Which of 10 crystals of space group R-3m that contain tellurium has a mean nearest-neighbour distance of 2.565 Å, within 0.010 Å? We calculate the mean nearest-neighbour distance one candidate at a time with PBE+D3(BJ) in VASP 6.6.1.

For each candidate, the mean atomic mass is already known:

| candidate | mean atomic mass (u) |
|---|---|
| TaTe2 | 145.4 |
| Bi2Te2S | 141.0 |
| Al2Bi2Te3 | 122.1 |
| In2Te2S | 103.4 |
| As2Te2Se | 96.8 |
| Sb2Te3 | 125.3 |
| PbBi6Te10 | 161.0 |
| Sb2Te2Se | 115.5 |
| Mo2PTe2 | 95.6 |
| Bi2Te2Se | 150.4 |

Earlier results for crystals of space group R-3m that contain tellurium show that those with a higher mean atomic mass mostly have a larger mean nearest-neighbour distance. We use this to guide the choice.

The search begins with As2Te2Se and obtains 2.805 Å. The value lies above the target, so the next candidate has a lower mean atomic mass: Mo2PTe2 at 95.6 u, giving 2.567 Å. That matches the target 2.565 Å within the tolerance, and the search stops at this crystal after two runs.